The question was which of 12 crystals of the CsCl type had a volume per atom of 15.5 Å³, within 0.2 Å³. The volume per atom was calculated for one candidate at a time with SCAN in VASP 6.6.1. The candidates are listed below with their known mean atomic mass.

| candidate | mean atomic mass (u) |
|---|---|
| GaIn | 92.3 |
| ZrPd | 98.8 |
| NiSn | 88.7 |
| TaMo | 138.4 |
| TaW | 182.4 |
| CoSi | 43.5 |
| RhGe | 87.8 |
| AlCu | 45.3 |
| TiPd | 77.1 |
| HfPd | 142.5 |
| AgF | 63.4 |
| ZrRh | 97.1 |

The search was guided by a trend seen earlier for crystals of the CsCl type: where the mean atomic mass was higher, the volume per atom was mostly larger as well. For the first candidate, AlCu, the result was 12.6 Å³. Since the value fell short of the target, the next candidate was NiSn, with a higher mean atomic mass of 88.7 u. Its result was 15.6 Å³. NiSn met the target with 15.6 Å³, after two runs.